### Mean nearest-neighbour distance screening across crystals of three elements

This section searches 11 crystals of three elements for one with a mean nearest-neighbour distance of 2.8499 Å to within 0.0400 Å, calculating the mean nearest-neighbour distance of each candidate in turn with PBEsol in VASP.

Known mean atomic mass of the candidates:

| candidate | mean atomic mass (u) |
|---|---|
| EuRhGe3 (I4mm) | 94.55 |
| ZrTi3O8 (I-42m) | 30.23 |
| ScAgSn (half-Heusler) | 90.51 |
| Co2Ni2Pd (R-3m) | 68.33 |
| Zr2Ti3N5 (R-3m) | 39.61 |
| K2CdCl4 (I4/mmm) | 47.49 |
| LiLa3In4 (I4mm) | 110.37 |
| LaAlTe3 (I-4m2) | 109.74 |
| YInP2 (P4/mmm) | 66.42 |
| InTlSb2 (P4/mmm) | 140.68 |
| Nb2VN3 (P-6m2) | 46.46 |

The selection uses a trend seen in earlier results for crystals of three elements: a higher mean atomic mass mostly comes with a larger mean nearest-neighbour distance.

First, Nb2VN3 is calculated, giving 2.1483 Å.

Too low. Moving to a higher mean atomic mass, LaAlTe3 (109.74 u) is calculated next and gives 2.8369 Å.

This meets the target within the tolerance, and the search among the crystals ends here.